### A target maximum zone-centre phonon frequency without LO shift and where to find it among crystals of space group P6_3mc

Which of these 12 crystals of space group P6_3mc has a maximum zone-centre phonon frequency without LO shift of 802 cm⁻¹, within 30 cm⁻¹? The maximum zone-centre phonon frequency without LO shift is calculated for one candidate at a time with r2SCAN in the unnamed plane-wave code. For reference, the table below gives the mean nearest-neighbour distance of the candidates, taken from earlier calculations.

| candidate | mean nearest-neighbour distance (Å) |
|---|---|
| TaGeC2 | 2.03 |
| ZnS | 2.33 |
| HfC | 2.15 |
| MgZn2Te3 | 2.67 |
| CuCNO | 1.35 |
| LiZnGe | 2.58 |
| TiAlWC | 2.27 |
| Zn2HgTe3 | 2.68 |
| YAlCO | 2.00 |
| YGaCO | 2.06 |
| CaGaAsO | 2.13 |
| GeSnO4 | 1.75 |

The choice is guided by earlier results for crystals of space group P6_3mc. There, crystals with a larger mean nearest-neighbour distance mostly had a lower maximum zone-centre phonon frequency without LO shift.

1. The first candidate is LiZnGe. Its maximum zone-centre phonon frequency without LO shift comes out at 295 cm⁻¹.
2. The last result sits below the target. Next comes ZnS, with its smaller mean nearest-neighbour distance of 2.33 Å, and it gives 342 cm⁻¹.
3. That is below the target. A crystal with a smaller mean nearest-neighbour distance should help, so TaGeC2 (2.03 Å) is next, giving 641 cm⁻¹.
4. By a linear estimate, the target needs a mean nearest-neighbour distance of about 1.87 Å. Among the remaining crystals, GeSnO4 is closest at 1.75 Å. Its result is 1050 cm⁻¹.
5. The linear estimate is a mean nearest-neighbour distance of about 1.92 Å. YAlCO, whose mean nearest-neighbour distance is 2.00 Å, comes nearest and gives 797 cm⁻¹.

That matches 802 cm⁻¹ within the tolerance, so this is our crystal.